# Finding the share of Si replaced by Bi that gives Si3Sn (R3m) its target lattice parameter c

The question for Si3Sn (R3m) is at which share of Si replaced by Bi its lattice parameter c reaches 20.4935 Å, within 0.3000 Å. We are answering it with PBEsol calculations in VASP 6.6.1. Only 0, 4.76, 8.33 and 16.67 % are open to us as settings for the runs.

At 0 %, the starting point, the result is 19.8628 Å. A value that is too low from the very end of the range narrows things down to one side. Our next run therefore used 4.76 %, and it returned 19.8846 Å. Right direction, not far enough yet. Going on to 8.33 %, we get 19.8938 Å. We are heading the right way and need to go further, so the next run is at 16.67 %. It comes out at 21.2102 Å. This search finds no suitable setting. The results for 8.33 % and 16.67 %, which are neighbours, enclose 20.4935 Å without either falling inside the tolerance. 8.33 % gets closest, with 19.8938 Å, and a linear interpolation suggests about 12.1 % would be needed.